Pressure required for a given lattice parameter a of KLaZr2Se6 (P4/mmm)

At which pressure does KLaZr2Se6 (P4/mmm) attain a lattice parameter a of 5.1110 Å, within 0.0070 Å? The question was addressed by a series of r2SCAN calculations in the unnamed plane-wave code. Runs can be carried out at 0, 1.5, 3, 4.5 and 6 GPa and at no other settings.

Starting at 6 GPa gave 5.0789 Å.

It is known that pressure usually shortens the lattice parameters. Because the current value is too low, 3 GPa was chosen next, and it yielded 5.1455 Å.

Joining the last two results by a straight line puts the target at roughly 4.6 GPa. At 4.5 GPa, the nearest available setting, the result was 5.1108 Å.

The required value of 5.1110 Å is reproduced within the tolerance. No further settings were tried.